Which of 12 films with (0001) faces has a surface energy of 2.89 J/m², within 0.09 J/m²? The surface energy is calculated for one candidate at a time with PET-OMAD-S in UPET 0.3.1.

Earlier calculations give the mean nearest-neighbour distance for every candidate, as the following table shows.

| candidate | crystal structure | film | mean nearest-neighbour distance (Å) |
|---|---|---|---|
| Li3Ag(0001) | P6_3/mmc | 7.0 Å | 2.77 |
| Hf3Sb(0001) | P6_3/mmc | 7.7 Å | 3.04 |
| InAuSn(0001) | R-3m | 15.3 Å | 2.84 |
| HfCu2P2(0001) | P-3m1 | 12.1 Å | 2.32 |
| GaCu3(0001) | P6_3/mmc | 6.4 Å | 2.55 |
| Ru(0001) | hcp | 6.4 Å | 2.57 |
| Mg3Au(0001) | P6_3/mmc | 8.6 Å | 2.75 |
| Mn3Ir(0001) | P6_3/mmc | 8.0 Å | 2.35 |
| NbSi2(0001) | P6_422 | 13.2 Å | 2.55 |
| RbMo3Te3(0001) | P6_3/m | 6.9 Å | 2.80 |
| SrIn3(0001) | P6_3/mmc | 7.5 Å | 3.20 |
| Mg3Cd(0001) | P6_3/mmc | 12.7 Å | 3.07 |

The choice of candidates is guided by a trend seen in earlier results for films with (0001) faces: where the mean nearest-neighbour distance is larger, the surface energy is mostly lower.

1. We start with Hf3Sb(0001). Its surface energy comes out as 1.41 J/m².
2. Since the value is too low, the next crystal should have a smaller mean nearest-neighbour distance. The choice is Ru(0001), at 2.57 Å, and it yields 2.88 J/m².

With this the search is complete. This crystal meets the target of 2.89 J/m² within the tolerance.